**Finding the biaxial strain in the (010) plane that gives HfTiGe2O8 (C2/m) a chosen density**

For HfTiGe2O8 (C2/m), the density should reach 6.77 g/cm³, within 0.02 g/cm³. The biaxial strain in the (010) plane needed is found with PBEsol in GPAW. The choice is limited to -2, -1, 0, +1 and +2 %, since runs are possible only there.

Starting at -1 %, the value is 6.68 g/cm³.

-2 % comes next and gives 6.76 g/cm³. It was chosen because the value so far is too low and stretching a crystal usually lowers its density. That lies close enough to the target of 6.77 g/cm³, and the search stops here.